Calculations with VASP 6.6.1 at the r2SCAN level are applied to 13 films that contain nitrogen, one at a time, to find a crystal whose band gap is 2.702 eV within 0.100 eV. Previous calculations have established the mean nearest-neighbour distance for each candidate, and the table that follows gathers these results.

| candidate | crystal structure | film | mean nearest-neighbour distance (Å) |
|---|---|---|---|
| GeSn2N4(010) | P2_1/m | 6.6 Å | 1.88 |
| TaNO(001) | C2/m | 19.2 Å | 1.94 |
| MgGeN2(11-20) | R3m | 6.4 Å | 1.84 |
| NaNO2(110) | Imm2 | 9.1 Å | 1.55 |
| YScInN3(100) | C2/m | 4.9 Å | 2.26 |
| CaCd2C3N6(010) | C2/m | 5.3 Å | 1.48 |
| Al2InPN2(11-20) | P3m1 | 3.5 Å | 1.92 |
| ZrHfN2(010) | Pmmn | 9.0 Å | 2.21 |
| Al2GaInN4(010) | Cm | 4.8 Å | 1.87 |
| Sc5InN6(100) | C2/m | 14.3 Å | 2.17 |
| HfTiN(010) | Cmmm | 7.5 Å | 2.12 |
| YScN2(100) | P4/nmm | 5.0 Å | 2.18 |
| Hf6CN5(100) | C2/m | 6.8 Å | 2.20 |

Since earlier results for films that contain nitrogen show that those with a larger mean nearest-neighbour distance mostly have a smaller band gap, the mean nearest-neighbour distance of each candidate offered a guide to where its band gap would lie. The first candidate is Hf6CN5(100), whose band gap comes out as 0.000 eV. Too low a result leads next to CaCd2C3N6(010), whose mean nearest-neighbour distance of 1.48 Å is smaller, and the calculation gives 2.711 eV. This crystal is therefore the one that was sought, and the search ended there.